**Finding a crystal with a chosen substitution energy among tantalum-doped crystals**

Among 9 tantalum-doped crystals, one with a substitution energy of 0.97 eV (tolerance 0.05 eV) is sought. Candidates are calculated one after the other with MACE-MPA-0 in MACE. The table below gives the change in volume per atom of the candidates, as obtained in earlier calculations.

```
candidate  crystal structure                      defect  change in volume (%)
Ti3AlC                 Pm-3m  Ta-doped, cell of 40 atoms                  0.24
TiNbSiGe                  Cm  Ta-doped, cell of 32 atoms                  0.23
Cu2ZnSnS4                I-4  Ta-doped, cell of 40 atoms                  1.78
TiAlCu2              Heusler  Ta-doped, cell of 32 atoms                  0.13
SrTiO3      cubic perovskite  Ta-doped, cell of 35 atoms                  1.61
VIr                   P4/mmm  Ta-doped, cell of 32 atoms                  1.30
ZrTi3O8                 C222  Ta-doped, cell of 36 atoms                  1.50
ZrHfO4                  Pban  Ta-doped, cell of 24 atoms                 -1.56
W4MoN5                 P-6m2  Ta-doped, cell of 40 atoms                  0.61
```

For tantalum-doped crystals, previous results indicate that the substitution energy is mostly lower where the change in volume per atom is larger. This trend is used to choose candidates.

Starting with Ta-doped ZrHfO4, we obtain a substitution energy of 1.64 eV. The result lies above the target. We therefore move to a larger change in volume per atom and calculate Ta-doped TiAlCu2 (0.13 %), which yields 0.97 eV. This crystal is the one sought, and the search ends with two runs in total.